# Finding the share of Lu replaced by Hf that gives LuB2 (P6/mmm) a target density of states near the Fermi level

Target: a density of states near the Fermi level of 0.13 states/eV per atom for LuB2 (P6/mmm), give or take 0.01 states/eV per atom. The setting to find is the share of Lu replaced by Hf. Calculations are done with PBEsol in GPAW. The available settings are 0, 33.3, 66.7 and 100 %. There are no runs at any other setting.

Starting point: 66.7 %, which gives 0.16 states/eV per atom. Too high, and one run alone gives no direction. At 33.3 % the result is 0.23 states/eV per atom. That step went the wrong way, so next is 100 %, on the other side. It gives 0.09 states/eV per atom. The search ends without a match. The target of 0.13 states/eV per atom falls between the results for 66.7 % and 100 %, which are neighbours, but both miss the tolerance. 66.7 % comes closest with 0.16 states/eV per atom. Interpolating linearly gives about 81 % for the target.